Setting the biaxial strain in the (100) plane for a target strain normal to the plane in Si5Ge3C4 (Pm)

Which biaxial strain in the (100) plane brings the strain normal to the plane of Si5Ge3C4 (Pm) to 1.402 %, give or take 0.100 %? Runs with r2SCAN in GPAW settle it. The available runs cover -1.6, -0.8, +0.8 and +1.6 % and nothing in between.

The first run, at +1.6 %, gives -1.348 %.

The value so far is too low. Since a crystal that is stretched in a plane usually gets thinner across it, the next setting to try is +0.8 %, which gives -0.649 %.

A linear estimate based on the last two runs lands at about -1.55 %, so the next run uses -1.6 %, the nearest available setting. It gives 1.356 %.

The value meets the target of 1.402 % within the tolerance. The search is complete after three runs.

For reference, the runs appear below in the sequence in which they were made.

```json
[
  {"strain (%)": 1.6, "normal strain (%)": -1.348},
  {"strain (%)": 0.8, "normal strain (%)": -0.649},
  {"strain (%)": -1.6, "normal strain (%)": 1.356}
]
```